For Ga7InSe7S (P3m1), which pressure gives a mean nearest-neighbour distance of 2.440 Å? A result within 0.003 Å counts. We find out with rev-vdW-DF2 in VASP. Only a fixed set of settings can be run: 0, 1.5, 3, 4.5 and 6 GPa.

First run: at 0 GPa, we get 2.484 Å. The last value was too high. Since pressure usually brings the atoms closer together, the right move is toward 3 GPa. The result there is 2.453 Å. A straight line through the last two points meets the target at roughly 4.3 GPa. So we try 4.5 GPa next. The result is 2.439 Å. This is close enough to the target of 2.440 Å, and we stop after three runs.